At which pressure does the volume per atom of Ru (hcp) come to 12.807 Å³, within 0.020 Å³? This was determined from LDA calculations in GPAW. Only the settings 0, 3, 6 and 9 GPa are accessible in the present set of runs.

The first run, at 0 GPa, gives 13.021 Å³. At this stage the result was too high. It is known that pressure lowers the volume per atom, so 6 GPa was chosen next, giving 12.815 Å³. Since this result is within the tolerance, no further runs were needed. In total, the search took two runs.